I looked for the share of P replaced by As at which the Young's modulus of AlP (wurtzite) comes to 109 GPa, within 1 GPa, using PBE in VASP 6.6.1. The setup allows runs at 0, 33.3, 66.7, 83.3 and 100 % and at no other settings.

I started at 0 %, which gives 115 GPa.
With the first run at the limit of the range giving a value that was too high, every remaining setting lies on one side of it. Next in line was 33.3 %, which gave 109 GPa.
That is close enough to 109 GPa, so no further runs are needed.